## Finding the biaxial strain in the (001) plane that gives MoO3 (P2_1/m) a target refractive index at 589 nm with excitons

The task is to find the biaxial strain in the (001) plane at which MoO3 (P2_1/m) has a refractive index at 589 nm with excitons of 2.453, to within 0.004. The calculations use HSE06+BSE in VASP 6.6.1. Keep in mind that the structures were not relaxed with the same method: the relaxation was done with r2SCAN+rVV10. Only 0, +1.5, +3 and +4.5 % can be chosen as settings for a run.

We start at +4.5 % and obtain 2.364. With the first run at one end of the range giving too low a value, the search can only continue toward the other end. The next step is +1.5 %, which yields 2.422. A straight line through the last two runs reaches the target at about -0.1 %. The nearest setting available is 0 %, and it gives 2.452. Since this lies within the tolerance, we stop here.